## Finding the pressure that gives Sc2SeS2 (I-4m2) a chosen lattice parameter a

For Sc2SeS2 (I-4m2), we look for the pressure at which the lattice parameter a equals 3.692 Å within 0.010 Å. Each run uses LDA in the unnamed code. The calculations cover only the settings 0, 1.5, 3 and 6 GPa.

We begin at 0 GPa and obtain 3.775 Å.

The value so far is too high. Since pressure usually shortens the lattice parameters, the next run moves to 1.5 GPa, which gives 3.744 Å.

From a linear estimate through the last two points, the target lies at about 4.0 GPa. At 3 GPa, the closest available setting, the calculation gives 3.715 Å.

The previous step moves toward the target but stops short of it. A run further on, at 6 GPa, returns 3.664 Å.

The target 3.692 Å falls between the results for 3 GPa and 6 GPa, which neighbour each other among the settings. Since neither result lies within the tolerance, the search ends with 3 GPa as the closest setting, at 3.715 Å. A straight line between the two results reaches the target near 4.4 GPa.